This search determines the pressure that gives Zn2HgSe3 (Immm) a lattice parameter a of 3.77 Å within 0.01 Å. Each run is a PBEsol calculation in GPAW. Results can be obtained for 0, 2.5, 5 and 7.5 GPa, and for no setting in between or beyond.

A first run at 0 GPa yields 3.81 Å. So far the result is too high. It is known that pressure usually shortens the lattice parameters. This points to 5 GPa as the next setting, and it gives 3.73 Å. The last two runs define a straight line that meets the target at about 2.5 GPa. Running at the nearest available setting, 2.5 GPa, gives 3.77 Å. The result lies close enough to the target of 3.77 Å, so no further run is needed.